Calculations with PET-OMat-S in UPET 0.3.1 show at which biaxial strain in the (11-20) plane the mean nearest-neighbour distance of Si (P6_3/mmc) comes to 2.343 Å, within 0.002 Å. We can compute results at -3.6, -2.4, -1.2 and 0 %, and at no other setting.

At 0 %, the first run yields 2.363 Å.

The value so far is too high. It is known that stretching a crystal usually moves its atoms apart. The next run therefore used −1.2 % and gave 2.344 Å. The value falls within the tolerance. The search took two runs in all.